### Finding a target minimum direct gap among crystals of space group Cmcm

This search covers 15 crystals of space group Cmcm. The target is a minimum direct gap of 1.12 eV, within 0.20 eV. We run PBE in CP2K for one candidate at a time. The crystal structures were relaxed beforehand with another method, PBEsol.

For every candidate, the mean atomic mass is known in advance. Here it is.

<table>
<tr><th>candidate</th><th>mean atomic mass (u)</th></tr>
<tr><td>KY2CuS4</td><td>51</td></tr>
<tr><td>NbCuO3</td><td>41</td></tr>
<tr><td>NaH2ClO</td><td>15</td></tr>
<tr><td>KH2ClO</td><td>19</td></tr>
<tr><td>MgTi2O5</td><td>25</td></tr>
<tr><td>AgNbO3</td><td>50</td></tr>
<tr><td>SrBiClO2</td><td>73</td></tr>
<tr><td>LiBF4</td><td>16</td></tr>
<tr><td>CuAgS</td><td>68</td></tr>
<tr><td>KTaO3</td><td>54</td></tr>
<tr><td>TaAgO3</td><td>67</td></tr>
<tr><td>MgZr2O5</td><td>36</td></tr>
<tr><td>TaCuO3</td><td>58</td></tr>
<tr><td>CuH2ClO</td><td>23</td></tr>
<tr><td>LiH2ClO</td><td>12</td></tr>
</table>

For crystals of space group Cmcm, earlier results show that a higher mean atomic mass mostly goes with a smaller minimum direct gap. We use this to pick the next candidate.

The first candidate is LiH2ClO. The calculation gives 5.66 eV.

The result is too high, so we go to a higher mean atomic mass. The next candidate is KY2CuS4 (mean atomic mass 51 u). We get 1.01 eV.

With 1.01 eV, KY2CuS4 meets the target. In total we made two runs.